This search covers 13 crystals of space group P2_13. The target is a shear modulus of 134 GPa, within 4 GPa. We run PET-MAD-S 1.6 in UPET for one candidate at a time. Earlier calculations provide one more number per candidate, the mean nearest-neighbour distance. See the table.

| candidate | mean nearest-neighbour distance (Å) |
|---|---|
| FeSi | 2.2544 |
| BaPtSn | 2.8216 |
| AlRu | 2.4707 |
| PtSbAs | 2.5776 |
| NiSi | 2.3170 |
| BaPtPb | 2.9016 |
| RuSi | 2.3773 |
| OsPb | 2.7622 |
| BeAu | 2.5131 |
| RuGe | 2.4319 |
| IrSi | 2.4357 |
| CoSi | 2.2788 |
| PdSi | 2.5381 |

For crystals of space group P2_13, earlier results show that a larger mean nearest-neighbour distance mostly goes with a lower shear modulus. We use this to pick the next candidate.

For NiSi, the first candidate, the shear modulus is 18 GPa.

This falls short. We try FeSi, with a smaller mean nearest-neighbour distance of 2.2544 Å. It gives 134 GPa.

This is the crystal we were looking for.